Finding the strain along [001] under uniaxial stress at which Bi2Se (I4_1/amd) reaches a set volume per atom

For Bi2Se (I4_1/amd), find the strain along [001] under uniaxial stress at which the volume per atom comes to 31.39 Å³ within 0.01 Å³. Each run is a calculation with PBEsol in VASP. Runs can be done only at 0, +0.5, +1 and +1.5 %.

The first run, at 0 %, gives 31.30 Å³. So far the result is too low, and stretching a crystal usually gives it more volume. This points to +0.5 % as the next setting. It gives 31.33 Å³. The straight line through the last two points meets the target near +1.50 %. Next, then, is +1.5 %, with 31.39 Å³. Since this lies within the tolerance of the target value, no further runs are needed.